Among 15 crystals that contain silicon, one with a minimum direct gap of 0.9 eV is sought, within 0.2 eV. The minimum direct gap comes from LAK runs in VASP, one candidate after the other. Structures had been relaxed with PBEsol before these calculations.

The table lists the known mean atomic mass for each candidate.

```
candidate           mean atomic mass (u)
RuSi (P2_13)                        64.6
Na2MoSiO6 (R-3)                     26.6
TiSiC2 (Cm)                         25.0
TiSiO4 (C2)                         23.3
SiSn (zinc blende)                  73.4
SiGePb2O8 (Cmm2)                    53.6
ZrSiO4 (F-43m)                      30.6
Si5CN8 (I-4)                        18.9
MgAg2SiS4 (I-4)                     49.5
Zr3SiO8 (P-4m2)                     35.8
Si5GeN8 (Pm)                        23.2
W3Si5Ge (C2)                        85.0
SiGeO4 (P-42_1m)                    27.5
Si2SnO6 (C222)                      30.1
ZrSi3O8 (C2)                        25.3
```

Earlier results for crystals that contain silicon show that those with a higher mean atomic mass mostly have a smaller minimum direct gap. This guides the choice of candidate.

First: SiSn. Result: 1.6 eV. The last result is too high. A higher mean atomic mass points to W3Si5Ge (85.0 u), which gives 0.8 eV. This is the crystal that was looked for, so the search ends.